Goal: find which of 15 crystals of three elements has a minimum direct gap of 4.421 eV, within 0.200 eV. Candidates are calculated one at a time with PBEsol+U in Quantum ESPRESSO. All calculations use structures relaxed with PBEsol.

The candidates and their known mean atomic masses are listed below.

| candidate | structure | mean atomic mass (u) |
|---|---|---|
| CaIn2Te4 | I-4 | 111 |
| SiGeO4 | Cmmm | 27 |
| Cd2SeS | P3m1 | 84 |
| MgTiO3 | R3m | 24 |
| PbTiO3 | R3m | 61 |
| TaVO5 | P2/m | 45 |
| Hf3TiO8 | I-42m | 59 |
| La2ZnO4 | I4/mmm | 58 |
| HfSiO4 | F-43m | 45 |
| SnSiO4 | F-43m | 35 |
| TiSiO4 | I-4 | 23 |
| ZnCdTe2 | P3m1 | 108 |
| TiSiO4 | Fmmm | 23 |
| Sr2TiO4 | I4/mmm | 41 |
| ZrHf3O8 | I-42m | 63 |

Among crystals of three elements, a higher mean atomic mass has mostly gone with a smaller minimum direct gap in earlier results, and the choice follows this. The first candidate is Cd2SeS, with a minimum direct gap of 0.632 eV. The value falls short, so we choose a lower mean atomic mass. TiSiO4 (I-4), with 23 u, gives 4.549 eV. This is the crystal that was looked for, and the search ends.